The question was at which biaxial strain in the (111) plane the volume per atom of Li2O (antifluorite) reached 8.15 Å³, within 0.02 Å³. We answered it with rigid-ion Morse calculations in LAMMPS 22 Jul 2025. The answer had to come from runs at -1.6, -0.8, 0, +0.8 and +1.6 %. Those were the only settings allowed.

The search began at −1.6 %, which gave 8.07 Å³.

So far the result was too low. It is known that stretching a crystal usually gives it more volume. That pointed to 0 % as the next setting. The run gave 8.24 Å³.

From the last two runs, a straight line gave about −0.85 %. We took −0.8 %, the closest available. It gave 8.15 Å³.

This lay within the tolerance of the target, so we stopped.